I searched for the biaxial strain in the (10-10) plane at which the maximum zone-centre phonon frequency without LO shift of GeSiC2 (P-6m2) is 941.32 cm⁻¹, give or take 2.00 cm⁻¹, using rev-vdW-DF2 in VASP 6.6.1. Keep in mind that the calculations can only be done at -2.25, -1.5, -0.75 and 0 %.

First I tried 0 % and got 910.46 cm⁻¹. After the first result came back too low at an end of the range, the search could only go one way. -1.5 % was next in line and returned 931.23 cm⁻¹. A linear estimate from the last two runs gives about -2.23 %. Running at -2.25 %, the nearest setting available, gave 940.89 cm⁻¹. This lands close enough to the target of 941.32 cm⁻¹, and the search ended after three runs.

I have put every run mentioned above into the table below, listed in the order they were carried out.

```
strain (%)  max. phonon at Γ, no LO shift (cm⁻¹)
0                                         910.46
-1.5                                      931.23
-2.25                                     940.89
```